The question is which of 11 crystals that contain chlorine has a band gap of 3.98 eV, within 0.20 eV. I calculate the band gap with mBJ in VASP 6.6.1, one candidate at a time. These values use structures that I first relax with PBEsol.

Here is the known mean atomic mass of every candidate.

| candidate | structure | mean atomic mass (u) |
|---|---|---|
| YClO | P4/nmm | 47 |
| Mg2Ge2N3Cl3 | R3 | 34 |
| RbHClF | Ima2 | 35 |
| CsHClF | Ima2 | 47 |
| Na2ICl | P4/mmm | 52 |
| TlHClF | Ima2 | 65 |
| Na4ICl3 | Pm-3m | 41 |
| Rb3Ca2Cl7 | I4/mmm | 49 |
| Na2AlH4ClO4 | P4/nmm | 15 |
| Rb2PtCl4 | P4/mmm | 73 |
| KHClF | Ima2 | 24 |

Among crystals that contain chlorine, a higher mean atomic mass mostly goes with a smaller band gap, according to earlier results. That guides which candidate I try.

1. First comes RbHClF. Its band gap is 8.78 eV.
2. That is too high, so I take a crystal with a higher mean atomic mass next: Rb2PtCl4, whose mean atomic mass is 73 u. It gives 2.65 eV.
3. A straight line through the last two results puts the target at a mean atomic mass of about 65 u. Of the crystals left, TlHClF comes nearest (65 u), and it gives 4.08 eV.

This meets the target 3.98 eV within the tolerance, and the search ends with this crystal.